The question is which of 11 crystals of the CdI2 type has a linear thermal expansion coefficient at 300 K of 10.26 ×10⁻⁶/K, within 0.50 ×10⁻⁶/K. The linear thermal expansion coefficient at 300 K is calculated with PET-OMAD-S in UPET, one candidate at a time. The table below lists the Debye temperature of each candidate, as known from earlier calculations.

```
candidate  elastic Debye temperature (K)
PtRu2                              432.5
Ta2C                               374.2
BaGe2                              242.8
BaSi2                              315.6
IrRu2                              525.8
CaSi2                              390.3
Ag2O                               259.4
SrGe2                              254.4
V2C                                587.3
Ag2F                               233.1
CaGe2                              286.6
```

For crystals of the CdI2 type, earlier results suggest that a higher Debye temperature usually comes with a smaller linear thermal expansion coefficient at 300 K, so the choice follows that trend.

I began with Ag2O and got a linear thermal expansion coefficient at 300 K of 11.99 ×10⁻⁶/K. Too high. Moving to a higher Debye temperature, the next candidate is CaGe2 at 286.6 K, giving 13.91 ×10⁻⁶/K. That moved away from the target for CaGe2, so the rule based on Debye temperature clearly has limits. With the last result too high, Ta2C follows (Debye temperature 374.2 K, which is higher), and it gives 5.28 ×10⁻⁶/K. Based on a straight line through the previous two results, a Debye temperature of about 323.6 K should do it. That makes BaSi2 (315.6 K) the best choice left, and it gives 10.34 ×10⁻⁶/K. This crystal matches 10.26 ×10⁻⁶/K within tolerance, which ends the search.